We ask at which biaxial strain in the (0001) plane the mean nearest-neighbour distance of AlBiO3 (R3m) reaches 1.944 Å, within 0.001 Å, and answer with PBE calculations in GPAW 26.7.0. We restrict the search to -3, -2, -1 and 0 %, since these are the only settings at which a run is possible.

At 0 %, our first run yields 1.958 Å. So far the result is too high. We know that stretching a crystal usually moves its atoms apart. This points us to −2 %, and the run there gives 1.948 Å. A linear estimate from the last two runs points to about −2.8 %. We run at −3 %, the closest setting we have, and get 1.944 Å. This result meets the target within the tolerance, and the search ends.